**Finding the share of Ti replaced by Sn that brings TiO2 (I4_1/amd) to a chosen lattice parameter a**

To find where the lattice parameter a of TiO2 (I4_1/amd) comes to 3.922 Å, within 0.010 Å, we vary the share of Ti replaced by Sn and calculate each setting with r2SCAN+D3(BJ)-ATM in the unnamed code. Only the settings 0, 25, 50, 75 and 100 % are available for calculation.

The search opens at 100 % with a result of 3.994 Å. No setting lies past the first one, and that first run gives a value that is too high. The search therefore turns to the remaining side and tries 50 %, which produces 3.848 Å.

Fitting a straight line to the last two runs, we expect the target at about 75 %. The run at 75 %, the nearest setting, returns 3.922 Å. This result lies close enough to the target of 3.922 Å, and the search ends after three runs.